**The volume per atom of Ni4SiGe3 (Pm) as a function of the pressure**

The task is to find the pressure that brings the volume per atom of Ni4SiGe3 (Pm) to 13.178 Å³, within 0.030 Å³. Each run is a calculation with PBE in SIESTA. Only the settings 0, 1.5, 3 and 6 GPa can be computed. Values between them are not available.

A first calculation at 0 GPa yields 13.471 Å³. The current value is too high. We recall that pressure lowers the volume per atom. This points to 3 GPa as the next setting, and the calculation gives 13.183 Å³. This is within the tolerance. No further run is needed.